# Matching a wanted Debye temperature within crystals of three elements

The aim is to find, among 17 crystals of three elements, one whose Debye temperature comes to 463.53 K, within 10.00 K. I ran PET-OMAD-S in UPET for one candidate at a time.

Here are the candidates with their volume per atom, as found in earlier calculations:

```
candidate           volume per atom (Å³)
Mg8Ge3Pb (Pm-3m)                  22.653
Li2CuSb (P6_3/mmc)                17.655
Cu2SiO3 (Cmc2_1)                  11.823
AlRu2Ge (P4/mmm)                  13.172
GaInSe2 (Pmn2_1)                  23.969
Hf2TiSi6 (C222)                   15.189
ZnSiN2 (R3m)                      10.467
K2BrCl (P4/mmm)                   32.901
Al5Sb4As (R3m)                    27.837
Mg4GePb (P4/mmm)                  23.902
Sc2GeS4 (Cmme)                    19.863
AgInTe2 (I-42d)                   33.160
Al2CuAg (P-6m2)                   14.748
HfTaC2 (P4/nmm)                   11.521
Ba2SnO4 (I4/mmm)                  16.280
Nb3CN (R3m)                       12.472
TaNbC2 (Pm)                       11.986
```

The choice of candidates follows earlier results for crystals of three elements: there, those whose volume per atom is larger mostly have a Debye temperature that is lower. The search began with TaNbC2, which gave a Debye temperature of 495.85 K. Since the result was too high, the next candidate needed a larger volume per atom. I chose AlRu2Ge, with 13.172 Å³, and got 454.24 K. The value is close enough to 463.53 K, so this crystal is the one I wanted, found after two runs.